Runs with PET-OMat-S in UPET are used to locate the pressure at which the volume per atom of Sr2ZrTiO6 (Amm2) equals 13.10 Å³, within 0.04 Å³. Available settings for the runs: 0, 2, 4, 6 and 8 GPa. No other values can be run.

Starting at 0 GPa, the result is 13.67 Å³. Current value: too high. Since pressure lowers the volume per atom, the next setting is 2 GPa. Result: 13.46 Å³. A straight line through the last two runs reaches the target at about 5.4 GPa. Nearest available setting 6 GPa: 13.09 Å³. That meets the target 13.10 Å³ within tolerance. Search stopped after three runs.